The question is which share of Bi replaced by Sb brings the formation energy of Bi6Te5Se (P3m1) to -0.2021 eV/atom, within 0.0050 eV/atom. Each run uses PBE+D3(BJ) in Quantum ESPRESSO 7.5. Only the settings 0, 16.7, 66.7, 83.3 and 100 % are available for runs.

The search starts at 0 % and gets -0.2258 eV/atom. The first run sat at the edge of the settings and fell short. Only one side is left to try. 16.7 % comes next and yields -0.2035 eV/atom. That meets the target of -0.2021 eV/atom within tolerance. The search stops here, after two runs.